Among 8 crystals of space group P2_13, we looked for one with a minimum direct gap of 0.5 eV, within 0.1 eV. The minimum direct gap was calculated with r2SCAN in the unnamed code, candidate by candidate.

Earlier calculations gave the mean nearest-neighbour distance of each candidate. The table lists them.

| candidate | mean nearest-neighbour distance (Å) |
|---|---|
| ZrSeO | 2.3005 |
| SnSO | 2.2904 |
| HfSO | 2.2399 |
| ZrSO | 2.2537 |
| RuGe | 2.4480 |
| FeSi | 2.2538 |
| OsSi | 2.3737 |
| OsGe | 2.4353 |

Earlier results for crystals of space group P2_13 showed a pattern. Those with a larger mean nearest-neighbour distance mostly had a smaller minimum direct gap. This guided the choice. HfSO was calculated first. The minimum direct gap was 4.0 eV. That was too high. So a crystal with a larger mean nearest-neighbour distance came next: RuGe, with 2.4480 Å. It gave 0.3 eV. We drew a straight line through the last two results. It reached the target at a mean nearest-neighbour distance of about 2.4368 Å. The closest remaining candidate was OsGe (2.4353 Å). It gave 0.5 eV. This was the crystal we were looking for. The search stopped.